We seek the biaxial strain in the (001) plane at which Hg3SeS2 (C2) has a band gap of 0.97 eV (tolerance 0.01 eV). The band gap is calculated with PBE+D3(BJ), using GPAW. The available settings are -1, 0, +1 and +2 %. Runs cannot be performed anywhere else.

Starting at +2 %, the calculation gives 1.08 eV.

The first run, at the outermost setting, gave a value that is too high. With that, the search can only move in one direction. Next comes 0 %, with a result of 0.98 eV.

This falls within the tolerance, which ends the search.